# A survey of films with (001) faces that contain antimony for a chosen surface energy

Which of 12 films with (001) faces that contain antimony has a surface energy of 0.22 J/m², within 0.02 J/m²? To find out, the surface energy is calculated for one candidate at a time with PET-OMat-S in UPET 0.3.1.

Earlier calculations give the mean nearest-neighbour distance of each candidate, and these values are listed in the table below.

```
candidate,crystal structure,film,mean nearest-neighbour distance (Å)
PdSbTe(001),P2_13,6.6 Å,2.658
MnCrAlSb(001),P2_1,9.9 Å,2.617
YSb(001),rock salt,12.2 Å,3.065
FeSb2(001),Pnnm,6.2 Å,2.489
ScSb(001),rock salt,17.7 Å,2.916
SnSb(001),rock salt,12.4 Å,2.968
CdSbS2Cl(001),Pnma,6.4 Å,2.500
InSb(001),Pa-3,4.0 Å,2.841
Co2SbAsSe2(001),P2_1,17.4 Å,2.390
In2Ni3Sb2(001),C2/m,9.9 Å,2.544
PdSbS(001),P2_13,9.4 Å,2.497
ZnSb(001),Pbca,8.1 Å,2.639
```

Earlier results for films with (001) faces that contain antimony show that those with a larger mean nearest-neighbour distance mostly have a lower surface energy. This trend guides the choice of which candidate to try next.

Our first calculation is for PdSbS(001), and it returns a surface energy of 0.40 J/m². Being above the target, the result points toward a larger mean nearest-neighbour distance, so we calculate ZnSb(001) (2.639 Å) and find 0.24 J/m². After two runs, ZnSb(001) gives 0.24 J/m² and so satisfies the target of 0.22 J/m².